**Selecting crystals of space group P4/mmm by mean nearest-neighbour distance**

Which of 11 crystals of space group P4/mmm has a mean nearest-neighbour distance of 2.7179 Å, within 0.0300 Å? The mean nearest-neighbour distance is calculated with PBE in CP2K 2026.2, one candidate at a time.

For every candidate the mean atomic mass is available beforehand:

```
candidate  mean atomic mass (u)
Ni3PtGe4                  82.71
MgAlNi6C2                 42.75
CsNaAu2                  137.46
Cs2PdCl4                  73.43
FePt                     125.46
LaNbSn2O6                 56.52
Hf2Fe4SnC                 88.89
Ba2NbSnO6                 58.23
Ca2AsH                    39.02
Ca2TiGeO6                 29.66
NbPb2BiO6                 81.23
```

Among crystals of space group P4/mmm, a higher mean atomic mass has mostly gone with a larger mean nearest-neighbour distance in earlier results. The choice of the next candidate relies on this, within crystals of space group P4/mmm only.

The search begins with LaNbSn2O6, whose mean nearest-neighbour distance comes out at 2.2695 Å. The next candidate, Ni3PtGe4, has a higher mean atomic mass of 82.71 u and gives 2.6131 Å. The last two results, joined by a straight line, point to a mean atomic mass of about 90.70 u. Of the remaining crystals, Hf2Fe4SnC (88.89 u) is nearest, with 2.5542 Å. Contrary to the rule of thumb, Hf2Fe4SnC moves the result away from the target, which shows that the mean atomic mass is not the only factor. The search continues. The next candidate, FePt, has a higher mean atomic mass of 125.46 u and gives 2.7007 Å. With this result the crystal meets the target of 2.7179 Å, after four runs in all.